**Looking among crystals that contain bismuth for one with a given density**

The question is which of 11 crystals that contain bismuth has a density of 6.13 g/cm³, within 0.30 g/cm³. The density is calculated with PET-OMat-S in UPET, one candidate at a time.

The table lists the known mean atomic mass for each candidate.

```
candidate   structure  mean atomic mass (u)
LaGdPt2Bi2      P-4m2                 184.0
MnAlBi2O6          R3                  59.6
Li2VBiS6          R-3                  46.6
AlFeBi2O6      P4/mmm                  59.7
InNi3AgBi       P-6m2                 101.3
NaLiBi2Te4      I-4m2                 119.8
Al3In2Bi5         R3m                 135.5
Li5BiO          F-43m                  37.1
Ni3CuSn2Bi         Cm                  98.0
Cs2InBiCl6      Fm-3m                  80.2
MnFe2BiO6          R3                  47.2
```

To pick the next candidate, it helps that earlier results for crystals that contain bismuth show the density mostly rising with the mean atomic mass: a higher mean atomic mass tends to mean a higher density.

The first candidate is Li2VBiS6, and its density comes out as 3.84 g/cm³. Too low. Moving to a higher mean atomic mass, the next candidate is Cs2InBiCl6 at 80.2 u, giving 3.51 g/cm³. That moved away from the target for Cs2InBiCl6, so the rule based on mean atomic mass clearly has limits. Since the result is below the target, I picked NaLiBi2Te4, with a higher mean atomic mass of 119.8 u, and got 6.25 g/cm³. With that, the search is over, since this crystal meets the target within tolerance.